Find, among 11 crystals of space group Pm that contain nitrogen, one with a minimum direct gap of 3.356 eV within 0.070 eV. Each candidate is calculated in turn with HSE06@PBE in GPAW. Before these calculations, the crystal structures were relaxed with r2SCAN. The mean atomic mass of each candidate is already known:

```
candidate    mean atomic mass (u)
ZrSi3Ge2N8                  30.91
HfSi3Ge2N8                  37.15
La2Lu2N3F3                  72.68
Si2Ge3SnN8                  36.06
Ga7BN8                      38.18
ZnAl2SnN4                   36.76
Si3Sn3N8                    39.46
YGaIn2N4                    55.54
Al3Ga2In3N8                 42.31
ZnAl2SiN4                   25.43
ZnAl2GeN4                   31.00
```

Earlier results for crystals of space group Pm that contain nitrogen show mean atomic mass and minimum direct gap mostly moving in opposite directions: a higher mean atomic mass, a smaller minimum direct gap. The next candidate is chosen accordingly.

1. First, Al3Ga2In3N8. Its minimum direct gap comes out as 2.269 eV.
2. To bring the value up, we choose a lower mean atomic mass. ZnAl2SiN4 has 25.43 u and gives 4.015 eV.
3. A straight line through the last two results puts the target at a mean atomic mass of about 31.80 u. Of the crystals left, ZnAl2GeN4 comes nearest (31.00 u), and it gives 3.058 eV.
4. By a straight line through the last two points, the target needs a mean atomic mass near 29.27 u. ZrSi3Ge2N8, with 30.91 u, is closest among the rest and yields 3.825 eV.

The results so far and the rule guiding the search place the mean atomic mass of the wanted crystal between 30.91 u and 31.00 u. No untried candidate lies in this range, so the search ends without a match. The closest result was that of ZnAl2GeN4, at 3.058 eV.